**The elastic constant C44 of crystals of space group R-3 and the search for a target value**

Among 15 crystals of space group R-3, we looked for an elastic constant C44 of 17 GPa, within 3 GPa. The elastic constant C44 was computed with PET-OMAD-S in UPET for one candidate at a time.

The candidates and their volume per atom, taken from earlier calculations, are given below.

```
candidate,volume per atom (Å³)
MgSnO3,11.34
Sb3Se8,25.31
Mg6WSO12,10.16
MgSiO3,8.85
MgGeO3,9.79
CdSnO3,13.01
La2WS6,22.57
CuAg4AuSn6,21.75
ZnGeO3,9.91
Li6InAuS4,17.92
NaSbO3,13.25
CrW3O12,12.58
MgGeSe3,22.16
AlInS3,19.43
MgGeS3,18.75
```

Among crystals of space group R-3, a larger volume per atom mostly goes with a lower elastic constant C44, according to earlier results. This trend guided the search.

We began with AlInS3, which gives 28 GPa. The value is too high. The next candidate, CuAg4AuSn6, has a larger volume per atom of 21.75 Å³ and gives 28 GPa. To lower the result, we chose La2WS6, whose volume per atom is larger (22.57 Å³). This gives 11 GPa. To raise the result, we chose MgGeSe3, whose volume per atom is smaller (22.16 Å³). This gives 19 GPa. The result is within the tolerance, so the search ends with this crystal after four runs.